The search looks among 13 crystals that contain sodium for one with a minimum direct gap of 4.65 eV, to within 0.10 eV. Candidates are calculated one after the other with LAK in VASP 6.6.1. The calculations start from structures that had already been relaxed with PBE.

Already available for all candidates is the mean atomic mass, listed here:

```
candidate   structure  mean atomic mass (u)
NaLaZr2O6       I-42m                  44.0
NaBiTeSe          R3m                 109.6
NaLiCu2Te2      P-3m1                  68.7
KNaZn2F6        Fm-3m                  30.7
NaAgS            Pnma                  54.3
NaBiO2           C2/c                  66.0
Ba2NaReO6       Fm-3m                  58.0
NaLiTa2O6         R32                  48.8
K2NaScF6       P4/mmm                  26.0
NaCuCl2        P4/mmm                  39.4
Na4I3Cl         Pm-3m                  63.5
Na2TiCl6        Fm-3m                  34.1
Na3BrCl2        P-6m2                  36.6
```

For crystals that contain sodium, earlier results suggest that the minimum direct gap is mostly smaller where the mean atomic mass is higher. The choice of candidates follows this trend. Starting with NaLiTa2O6, the minimum direct gap comes out at 3.71 eV. Since the value is too low, the search turns to a lower mean atomic mass, choosing Na3BrCl2 (36.6 u). It gives 4.60 eV. Since the value is within the tolerance, this crystal is the answer, and no further crystals need to be checked.